The aim is a crystal with an effective electron mass of 0.52 mₑ, within 0.02 mₑ, chosen from 10 crystals of three elements. Candidates are calculated one by one with RPBE in SIESTA.

I start from the minimum direct gap of the candidates, which is known from earlier calculations:

| candidate | structure | minimum direct gap (eV) |
|---|---|---|
| ScAlO3 | R3c | 4.726 |
| HfSiO4 | F-43m | 5.360 |
| KZnF3 | cubic perovskite | 5.160 |
| BaZrO3 | cubic perovskite | 3.351 |
| AuBS2 | I-42d | 1.803 |
| KCdF3 | cubic perovskite | 4.386 |
| KAsO2 | R-3m | 1.569 |
| Al6InSb7 | R3m | 0.660 |
| ScGaO3 | R3m | 1.862 |
| Ba2I2O | Cmmm | 2.933 |

For crystals of three elements, I know from earlier results that the effective electron mass mostly rises with the minimum direct gap. Where I need a larger effective electron mass, I pick a candidate whose minimum direct gap is larger.

The first candidate is Al6InSb7. It gives 0.06 mₑ.

Since the value lies below the target, I choose a crystal with a larger minimum direct gap. This is AuBS2 (1.803 eV), which gives 0.22 mₑ.

Drawing a straight line through the two latest points, I expect the target at a minimum direct gap of about 3.946 eV. I take KCdF3, at 4.386 eV, the nearest one left, and obtain 0.44 mₑ.

From a linear estimate based on the last two results, the target should lie near a minimum direct gap of 5.325 eV. The closest remaining candidate is HfSiO4 (5.360 eV). It gives 0.51 mₑ.

This is near enough to 0.52 mₑ, and I take this crystal as the one sought.